### Search over biaxial strain in the (0001) plane for a target density of states near the Fermi level in CoRh7Ru6 (P3m1)

Using GPAW 26.7.0 with PBE, we look for the biaxial strain in the (0001) plane at which the density of states near the Fermi level of CoRh7Ru6 (P3m1) comes to 1.199 states/eV per atom, to within 0.004 states/eV per atom. Sampling is restricted to -2, -1, 0, +1 and +2 %, with nothing in between.

With 0 % as the starting point, the value is 1.218 states/eV per atom. That is too high, and one run does not show which way to go, so a second run follows at +2 %. It gives 1.267 states/eV per atom.

Drawing a straight line through the last two points puts the target near -0.8 %, so -1 % comes next and gives 1.197 states/eV per atom. The target of 1.199 states/eV per atom is met within the tolerance, and the search is complete after three runs.